### Screening crystals that contain nitrogen for a target minimum direct gap

Target: a minimum direct gap of 3.5 eV, within 0.2 eV, among 11 crystals that contain nitrogen. Each candidate is calculated in turn using PBE+D3 in Quantum ESPRESSO. Below is the volume per atom of each candidate, taken from earlier calculations.

| candidate | structure | volume per atom (Å³) |
|---|---|---|
| AlN | NiAs type | 8.5 |
| AlN | P6_3/mmc | 9.8 |
| AlB3N4 | Pmm2 | 10.4 |
| BN | zinc blende | 5.9 |
| Ca3AsN | Pm-3m | 21.0 |
| Ca3PN | Pm-3m | 20.5 |
| InAlN2 | P3m1 | 13.0 |
| B4P3N | P-43m | 10.1 |
| GaN | rock salt | 9.5 |
| GaBPN | P-6m2 | 15.6 |
| Al4P3N | P-43m | 17.4 |

In crystals that contain nitrogen, as earlier results show, a smaller minimum direct gap mostly accompanies a larger volume per atom. The search uses this as a guide.

First comes Ca3AsN. Its minimum direct gap is 0.7 eV. Below target. Next is GaBPN, whose volume per atom is smaller, at 15.6 Å³. It returns 0.9 eV. That is too low. The next candidate has a smaller volume per atom: AlB3N4 (10.4 Å³), which gives 2.8 eV. Drawing a straight line through the last two points gives a volume per atom of roughly 8.5 Å³. Nearest among the rest is AlN (NiAs type) (8.5 Å³), yielding 5.0 eV. A linear estimate from the last two results places the target near a volume per atom of 9.8 Å³. The closest remaining candidate is AlN (P6_3/mmc), at 9.8 Å³, which gives 3.4 eV. The result is close enough to the target, and the search among crystals stops here.